A target maximum zone-centre phonon frequency without LO shift among crystals that contain tungsten

Among 8 crystals that contain tungsten, we look for one with a maximum zone-centre phonon frequency without LO shift of 347.7 cm⁻¹, within 8.0 cm⁻¹. Each candidate is calculated in turn, using optB88-vdW in VASP. The mean atomic mass is already known for every candidate and is listed below.

| candidate | structure | mean atomic mass (u) |
|---|---|---|
| WS3 | ReO3 type | 70.0 |
| TaNbW2 | Heusler | 160.4 |
| WO2 | R3m | 71.9 |
| TaW2Mo | Heusler | 161.1 |
| NiW | Pmma | 121.3 |
| WSiGe | I4mm | 94.9 |
| WSi2 | P6_222 | 80.0 |
| WMo | CsCl type | 139.9 |

We choose with a rule drawn from earlier results for crystals that contain tungsten: a higher mean atomic mass mostly means a lower maximum zone-centre phonon frequency without LO shift.

For the first candidate, NiW, the calculation gives 239.9 cm⁻¹. That is too low, so next we take a crystal with a lower mean atomic mass: WSiGe, whose mean atomic mass is 94.9 u. It gives 352.9 cm⁻¹. Since the result lies within the tolerance, this is the crystal sought and no further candidates need checking.